Finding a crystal with a chosen minimum direct gap among crystals of space group P-3m1 that contain oxygen

The task is to find, among 11 crystals of space group P-3m1 that contain oxygen, a crystal whose minimum direct gap is 3.960 eV within 0.070 eV. The calculations use r2SCAN in VASP. They are done one candidate at a time.

The formation energy of every candidate is known from earlier calculations. Here they are.

| candidate | formation energy (eV/atom) |
|---|---|
| ScBiO3 | -2.398 |
| LaYAl2O6 | -3.469 |
| La2YAl3O9 | -3.646 |
| Ba2CaZr3O9 | -3.582 |
| MgZn2O3 | -2.052 |
| LaAl2BiO6 | -2.740 |
| AlAu2BiO4 | -1.202 |
| Sr4Nb2O9 | -3.171 |
| Zr2TiO6 | -3.510 |
| Ba2MgO3 | -2.569 |
| BaSr2Ti3O9 | -3.477 |

We know something from earlier results. In crystals of space group P-3m1 that contain oxygen, the minimum direct gap is mostly smaller when the formation energy is higher. The search uses this.

We calculate La2YAl3O9 first. Its minimum direct gap is 4.036 eV.

Too high. The next choice is Ba2CaZr3O9, whose formation energy is higher, at -3.582 eV/atom. Its result is 3.984 eV.

The target was 3.960 eV. This crystal meets it, so the search stops here.